We want to find the strain along [0001] under uniaxial stress that brings the density of SiC (R3m) to 3.15 g/cm³, with a tolerance of 0.01 g/cm³, using PBEsol calculations in VASP. The setting cannot be varied freely here, because results can be obtained at 0, +1.2, +2.4 and +3.6 % and at no other values.

A first calculation at 0 % yields 3.22 g/cm³. At this stage the value is too high. It is known that stretching a crystal usually lowers its density, and so the setting +1.2 % should bring the value closer to the target. The run gives 3.18 g/cm³. If the last two results are joined by a straight line, the target falls at about +2.1 %. We calculate at +2.4 %, the available setting nearest to it, and get 3.15 g/cm³. This falls within the tolerance, and with it the search ends after three runs in all.

For reference, every run from this exercise is collected in the following table in the order it was carried out.

| strain (%) | density (g/cm³) |
|---|---|
| 0 | 3.22 |
| 1.2 | 3.18 |
| 2.4 | 3.15 |